# Picking from crystals that contain copper a crystal with the right formation energy

To find a crystal with a formation energy of -0.3006 eV/atom (within 0.0300 eV/atom) among 13 crystals that contain copper, I ran MACE-MPA-0 calculations in MACE 0.3.16, one candidate after another.

The table below gives the mean nearest-neighbour distance for each candidate, taken from earlier calculations.

| candidate | structure | mean nearest-neighbour distance (Å) |
|---|---|---|
| BaHfCuO4 | I4mm | 2.10 |
| AlCu2Ag | R3m | 2.60 |
| In4Cu | Ccce | 2.77 |
| Y2Fe2Ni6CuPt | P-6m2 | 2.51 |
| LiCuSn2 | P-3m1 | 2.69 |
| CoCuPtMo9 | P4mm | 2.72 |
| CdCuO2 | P4/mmm | 2.09 |
| TaAl3Cu2 | P4mm | 2.62 |
| Cu2Ag3PdSn2 | R3m | 2.80 |
| Cr4FeCuS8 | F-43m | 2.30 |
| Co2CuP2I2 | F-43m | 2.35 |
| RbAlCuN2 | P-4m2 | 2.19 |
| CuPt3 | Cu3Au type | 2.75 |

Within crystals that contain copper, earlier results point to a higher formation energy for those with a larger mean nearest-neighbour distance in most cases, so I used that as a guide.

I started with CoCuPtMo9, which came out at 0.0925 eV/atom. With the result too high, I turned to AlCu2Ag, which has a smaller mean nearest-neighbour distance (2.60 Å), and obtained 0.0255 eV/atom. Since the result is above the target, I picked Y2Fe2Ni6CuPt, whose mean nearest-neighbour distance is smaller, at 2.51 Å. It came out at -0.2980 eV/atom. So the answer is Y2Fe2Ni6CuPt, at -0.2980 eV/atom, found in three runs.